**A prescribed density for Ga8Te3Se3S2 (Pm) and the share of Ga replaced by Al required to reach it**

It is asked at which share of Ga replaced by Al the density of Ga8Te3Se3S2 (Pm) reaches 3.70 g/cm³, within 0.07 g/cm³. The question is answered by calculations with r2SCAN+D3(BJ) in VASP. The settings open to calculation are restricted to 0, 25, 62.5, 87.5 and 100 %.

A value of 4.07 g/cm³ results from the first run, at 62.5 %. This exceeds the target, but one run alone does not reveal how the value responds to the setting. A second run at 0 % gives 4.97 g/cm³.

A linear estimate from the last two runs places the target at about 88 %. The run is therefore made at 87.5 %, the nearest available setting, and yields 3.72 g/cm³. Since this falls within the tolerance, the search is complete, three runs having been made.